Among 16 crystals of space group Amm2, which one has an effective electron mass of 0.78 mₑ, to within 0.05 mₑ? Candidates are calculated one after the other with mBJ in VASP. Prior to these calculations, all structures were relaxed with PBEsol. Earlier calculations provide the minimum direct gap for every candidate, as summarised in the following table.

| candidate | minimum direct gap (eV) |
|---|---|
| Na2CuAuO4 | 2.05 |
| SrZr3Pb2O9 | 4.44 |
| BaSrZr2O6 | 4.62 |
| SrCaTi2O6 | 3.35 |
| SrTi2SnO6 | 2.12 |
| Ba2ScNbO6 | 2.29 |
| TaSbO5 | 2.98 |
| TaNbAg2O6 | 2.41 |
| SrCdS2O8 | 6.57 |
| Mg2SeSO8 | 6.09 |
| Ti2TlSbO6 | 2.07 |
| Al4As3P | 2.15 |
| SrTi2PbO6 | 2.99 |
| Ba2SrTi3O9 | 3.24 |
| Hf2TlSbO6 | 3.58 |
| Cd2SeSO8 | 5.31 |

Among crystals of space group Amm2, a larger minimum direct gap has mostly been found together with a smaller effective electron mass in earlier results, and the search is directed accordingly.

The search begins with Ti2TlSbO6. Its effective electron mass is calculated to be 1.64 mₑ.

The value lies above the target. The search therefore moves to BaSrZr2O6, whose minimum direct gap of 4.62 eV is larger, and obtains 0.71 mₑ.

Fitting a straight line to the last two points gives a minimum direct gap of roughly 4.43 eV for the target. Among the candidates left, SrZr3Pb2O9, with 4.44 eV, is closest. Its result is 0.76 mₑ.

With this result the search is complete after three runs. The crystal matches 0.78 mₑ within the tolerance.